The question here is which biaxial strain in the (0001) plane gives AlMo3C2 (P6_3/mmc) a density of 7.873 g/cm³, to within 0.020 g/cm³. Calculations with PBEsol, run in the unnamed plane-wave code, are used to answer it. Calculations are available only at the following settings: -2.4, -1.2, 0, +1.2 and +2.4 %.

At +1.2 %, the starting point, the calculation gives 7.568 g/cm³.
The value so far is too low. Since stretching a crystal usually lowers its density, the next run moves to 0 %, which gives 7.672 g/cm³.
A straight line through the last two runs reaches the target at about −2.3 %. The nearest available setting is −2.4 %, which gives 7.880 g/cm³.
The result lies close enough to the target of 7.873 g/cm³, and the search stops after three runs.